This search asks which of 11 sheets that contain antimony reaches an electron affinity of 4.420 eV, with a tolerance of 0.030 eV. The calculations use r2SCAN in the unnamed code and treat the candidates one by one. Earlier calculations have already provided the mean nearest-neighbour distance for every candidate, as shown in the table below.

| candidate | mean nearest-neighbour distance (Å) |
|---|---|
| Y2Sb4Te9 | 3.0021 |
| Bi2Sb4TeSe8 | 2.8346 |
| Bi5SbTe2Se7 | 2.8981 |
| BiSbTe2Se | 2.9838 |
| Pb3BiSb5Te12 | 3.0924 |
| Ge3BiSb5Te12 | 2.9787 |
| Bi2Sb4Te9 | 3.0359 |
| BiSbTeSeS | 2.7500 |
| Sn3BiSb5Te12 | 3.0607 |
| Bi3SbTe6 | 3.0583 |
| Bi2Sb2Te3S3 | 2.8077 |

For sheets that contain antimony, earlier results suggest that a larger mean nearest-neighbour distance usually goes together with a smaller electron affinity. This gives us a useful hint about which candidate to try next.

To get started, we calculate Bi2Sb2Te3S3 and obtain 4.643 eV. To bring the value down toward the target, we pick a crystal with a larger mean nearest-neighbour distance, namely Bi5SbTe2Se7 with 2.8981 Å. It yields 4.886 eV. The result for Bi5SbTe2Se7 has moved away from the target, against our rule of thumb, which shows that the mean nearest-neighbour distance is not all that matters. We continue the search from here. Since the result is too high, the next candidate should have a larger mean nearest-neighbour distance. Pb3BiSb5Te12, at 3.0924 Å, gives 4.264 eV. Estimate by straight line: mean nearest-neighbour distance ≈ 3.0437 Å. Next Bi2Sb4Te9 (3.0359 Å): 4.294 eV. Since the result is too low, the next candidate should have a smaller mean nearest-neighbour distance. BiSbTe2Se, at 2.9838 Å, gives 4.402 eV. So this is the crystal we were looking for, with a result close enough to 4.420 eV. The search took five runs.